Dependence of the density of NiCu (R-3m) on biaxial strain in the (0001) plane

This section determines the biaxial strain in the (0001) plane at which the density of NiCu (R-3m) equals 9.42 g/cm³ to within 0.02 g/cm³, using PBEsol calculations in VASP. Within the present scheme, calculations are possible exclusively at -3.6, -2.4, -1.2 and 0 %.

Starting at -2.4 %, the calculation returns 9.73 g/cm³. The current value is too high. It is known that stretching a crystal usually lowers its density. The search therefore moves to -1.2 %, which yields 9.57 g/cm³.

Linear estimation from the last two results places the target near -0.1 %. The closest setting available is 0 %, where the value is 9.42 g/cm³. Since this is within the tolerance, the search terminates here, having required three runs.